The task is to find the pressure at which the minimum direct gap of Sc2Ge2Te3S2 (Cm) reaches 0.866 eV, within 0.020 eV. This is answered by calculations with r2SCAN+rVV10 in VASP. All calculations use crystal structures that had previously been relaxed with r2SCAN. The settings for which runs can be made are limited to 0, 1.5, 3 and 6 GPa. Values between or beyond these cannot be calculated.

A first run is made at 6 GPa. It gives 0.422 eV. The first run, at the extreme setting, gave a value that was too low, which leaves only one direction open. The run at 1.5 GPa comes next and yields 0.716 eV. The straight line through the two most recent results meets the target at roughly -0.8 GPa. At 0 GPa, the nearest setting available, the result is 0.877 eV. This lies within the tolerance of the target value, and no further runs are needed.